Locating the pressure at which K3Sb (P6_3/mmc) reaches a target density

This section determines the pressure that gives K3Sb (P6_3/mmc) a density of 2.807 g/cm³, within 0.030 g/cm³, from r2SCAN calculations in VASP. The available settings are limited to 0, 1, 2 and 4 GPa.

The search begins at 0 GPa, which gives 2.305 g/cm³. So far the result is too low. From physics, pressure raises the density. This points to 1 GPa, and the run gives 2.462 g/cm³. The last two runs define a straight line that meets the target at about 3.2 GPa. We therefore calculate at 4 GPa, the nearest option, which gives 2.813 g/cm³. The result meets the target of 2.807 g/cm³ within the tolerance, so the search stops after three runs.

All runs from the procedure above appear in the following table in the order we carried them out.

```json
[
  {"pressure (GPa)": 0, "density (g/cm³)": 2.305},
  {"pressure (GPa)": 1, "density (g/cm³)": 2.462},
  {"pressure (GPa)": 4, "density (g/cm³)": 2.813}
]
```